**Screening of germanium-doped crystals for a target substitution energy**

The objective was a substitution energy of 2.47 eV, within 0.08 eV, from one of 10 germanium-doped crystals. Candidates were calculated one after another in the unnamed plane-wave code with r2SCAN. The distance to the site's neighbours of each candidate was already known from earlier calculations and is listed below.

```
candidate    crystal structure                      defect  mean distance to neighbours (Å)
Ca3SnO                   Pm-3m  Ge-doped, cell of 40 atoms                            3.367
Ga2In5As5P2                R3m  Ge-doped, cell of 42 atoms                            2.541
In4SbAs2P                 P3m1  Ge-doped, cell of 32 atoms                            2.603
TiTa2Si2                P4/mbm  Ge-doped, cell of 30 atoms                            2.629
CoNi3Si4                    Pm  Ge-doped, cell of 32 atoms                            2.443
AlFeCo2                Heusler  Ge-doped, cell of 32 atoms                            2.440
Cu4SnP10                   R3m  Ge-doped, cell of 30 atoms                            2.360
AlPt                     P2_13  Ge-doped, cell of 32 atoms                            2.617
Al4GaP5                   Imm2  Ge-doped, cell of 30 atoms                            2.401
ZrSiO4                I4_1/amd  Ge-doped, cell of 36 atoms                            1.727
```

Earlier results for germanium-doped crystals showed that those with a larger distance to the site's neighbours mostly had a lower substitution energy. This trend was used to choose the next candidate.

The search started with Ge-doped In4SbAs2P, which gave 1.01 eV.

Too low. The next candidate, Ge-doped Al4GaP5, had a smaller distance to the site's neighbours (2.401 Å) and gave 2.44 eV.

This crystal fulfilled the target, 2.47 eV, and the search ended after two runs.